ScInCu2O4 (P-3m1): finding the biaxial strain in the (0001) plane that gives the wanted minimum direct gap

The question is at which biaxial strain in the (0001) plane the minimum direct gap of ScInCu2O4 (P-3m1) reaches 0.981 eV, within 0.006 eV. I answered it with calculations using PBEsol in VASP 6.6.1. Runs were only possible at -1, 0, +1 and +2 %, so the answer is limited to those points.

The first run, at 0 %, gives 1.063 eV. Since the value is too high and a single point gives no direction, I tried +1 % next, which gives 1.025 eV.

Drawing a straight line through the last two points puts the target near +2.2 %. At +2 %, the closest setting available, the result is 0.981 eV. That is within tolerance of the target, so the search stops here.